# Which biaxial strain in the (001) plane gives ZrTiNbN3 (Imm2) the wanted density

Runs with RPBE in SIESTA were used to locate the biaxial strain in the (001) plane at which the density of ZrTiNbN3 (Imm2) equals 6.75 g/cm³ to within 0.01 g/cm³. Runs are restricted to the following settings: -0.8, 0, +0.8 and +1.6 %.

At 0 %, the first calculation gives 6.81 g/cm³. So far the value is too high. The next setting follows from the fact that stretching a crystal usually lowers its density, which points to +1.6 %. Its result is 6.68 g/cm³. Drawing a straight line through the last two results gives roughly +0.74 %. The next run is at +0.8 %, the nearest available setting, and gives 6.75 g/cm³. That result is within the tolerance of the target, which ends the search.

The table below lists every run from the steps above in chronological order.

| strain (%) | density (g/cm³) |
|---|---|
| 0 | 6.81 |
| 1.6 | 6.68 |
| 0.8 | 6.75 |